To find the share of Sn replaced by Ge that brings the lattice parameter c of YMn6Sn6 (P6/mmm) to 8.73 Å (within 0.06 Å), a series of MACE-MPA-0 calculations was run in MACE. Runs are available only at 0, 16.7, 66.7, 83.3 and 100 %.

At 0 %, the starting point, the result is 9.03 Å. Too high at the extreme setting means every candidate left lies on one side of it. The next run uses 66.7 % and returns 8.55 Å. Between 0 % and 66.7 % the target is crossed. A run at 16.7 % gives 8.85 Å. Since the results for 16.7 % and 66.7 % enclose the target of 8.73 Å and both lie outside the tolerance, no available setting works. Of the two, 16.7 % is closer, giving 8.85 Å. A straight line between them meets the target near 37 %.

Below is the complete list of runs, kept in the order they were performed.

```
share replaced (%),c (Å)
0,9.03
66.7,8.55
16.7,8.85
```